Here I determine the strain along [010] under uniaxial stress at which Si (Cmcm) reaches a minimum direct gap of 0.551 eV, within 0.009 eV, by calculation with PBE in GPAW. Runs are only possible at -3.6, -2.4, -1.2 and 0 %.

My first calculation is at 0 %, and the result is 0.591 eV. Starting from the extreme setting gave a value that is too high, so I move inward to −1.2 %. The result is 0.548 eV. I am now within the tolerance of the target and stop after two runs. Interpolation between the runs places exactly 0.551 eV near −1.12 %.